# Dependence of the mean nearest-neighbour distance of ZnO (wurtzite) on biaxial strain in the (10-10) plane

A target mean nearest-neighbour distance of 1.957 Å for ZnO (wurtzite), within 0.001 Å, is approached by varying the biaxial strain in the (10-10) plane, with each run computed using Tersoff in LAMMPS. The accessible settings were limited to -3, -2, -1 and 0 %, and no intermediate values were considered.

The search is started at 0 %, where 1.971 Å is obtained. The value obtained so far was too high. Since stretching a crystal usually moves its atoms apart, the search was moved to -1 %, where 1.964 Å was obtained. Linear estimation based on the last two runs gives a setting of about -2.0 %. The run at -2 %, the closest available, results in 1.960 Å. The target is estimated at roughly -2.7 % by a straight line through the last two points. The calculation is performed at the nearest available setting, -3 %, giving 1.957 Å. With this value, the target of 1.957 Å is reached within the tolerance after four runs, and the search was stopped.